Finding the biaxial strain in the (010) plane that gives Al4Ga3As5P2 (Cm) a chosen density

At which biaxial strain in the (010) plane does the density of Al4Ga3As5P2 (Cm) reach 4.110 g/cm³, within 0.007 g/cm³? This section answers the question with GFN1-xTB calculations in tblite 0.8.0. The set of allowed settings is limited to -3, -2, -1 and 0 %.

At 0 %, the first run gives a value of 4.008 g/cm³. To correct a value that is too low, we use the fact that stretching a crystal usually lowers its density. This leads to −1 %, and the run gives 4.059 g/cm³. If we draw a straight line through the last two results, it meets the target at roughly −2.0 %. We use the closest setting, −2 %, and obtain 4.109 g/cm³. Since this is close enough to 4.110 g/cm³, the search is complete.

The runs discussed above are gathered in the following table, listed in the order they were carried out.

| strain (%) | density (g/cm³) |
|---|---|
| 0 | 4.008 |
| −1 | 4.059 |
| −2 | 4.109 |